**Reaching a chosen density in K3NbO8 (I-42m) by adjusting the biaxial strain in the (110) plane**

We determine the biaxial strain in the (110) plane at which the density of K3NbO8 (I-42m) reaches 3.21 g/cm³ within 0.01 g/cm³, using PBEsol calculations in VASP. Within this study, simulations are restricted to -2, -1, 0, +1 and +2 %.

A first calculation at 0 % returns 3.13 g/cm³. At this stage the result is too low. It is known that stretching a crystal usually lowers its density. The search therefore moves to −1 %, which yields 3.17 g/cm³.

A straight line through the last two runs reaches the target near −2.0 %. The nearest available setting, −2 %, gives 3.21 g/cm³. This lies within the tolerance of the target, so the search ends after three runs.